Searching crystals that contain aluminium for a chosen volume per atom

The task: find, among 11 crystals that contain aluminium, a crystal whose volume per atom is 13.53 Å³, within 0.90 Å³. Each candidate gets its own r2SCAN calculation in VASP.

The mean atomic mass is known for all candidates. The table collects it.

| candidate | structure | mean atomic mass (u) |
|---|---|---|
| Al2B3N5 | R3m | 15.64 |
| Al3GaSbAs3 | Pm | 62.15 |
| BaSrTaAlO6 | F-43m | 52.89 |
| Al2GaBSb4 | Cm | 77.69 |
| Ti4Al3Si4Ge | C2 | 38.12 |
| La2YAl3O9 | P4/mmm | 39.44 |
| AlGaBi2Sb4 | I-42m | 125.21 |
| Al2GaAsP2 | I-4m2 | 43.43 |
| Cs2AlTlCl6 | P4/mmm | 70.99 |
| V4AlGaBi2O16 | P1 | 40.60 |
| Al3Ga3As2PN3 | P31m | 42.75 |

Earlier results for crystals that contain aluminium show that those with a higher mean atomic mass mostly have a larger volume per atom. We use this to guide the choice.

We start with Al3Ga3As2PN3, whose volume per atom comes out at 16.20 Å³. Since the value lies above the target, we move to a lower mean atomic mass and take Ti4Al3Si4Ge, at 38.12 u. It yields 15.13 Å³. We need a lower value, so we choose Al2B3N5, with a lower mean atomic mass of 15.64 u. Its result is 7.69 Å³. The three runs do not produce a match. We expect the wanted crystal to have a mean atomic mass between 15.64 u and 38.12 u, based on the results so far and the guiding rule, yet no untried candidate falls between these values. The closest result remains 15.13 Å³, for Ti4Al3Si4Ge.